The aim is to find the pressure at which the density of WGe2 (I4/mmm) reaches 12.38 g/cm³, within 0.01 g/cm³. Calculations with PBEsol in GPAW answer this. Calculations could be carried out at 0, 1.5, 3 and 4.5 GPa and at no other settings.

A first calculation at 0 GPa returns 12.20 g/cm³. The value obtained so far is too low. Since pressure raises the density, the search moves to 3 GPa. This run gives 12.38 g/cm³. The result is within the tolerance. No further runs are needed.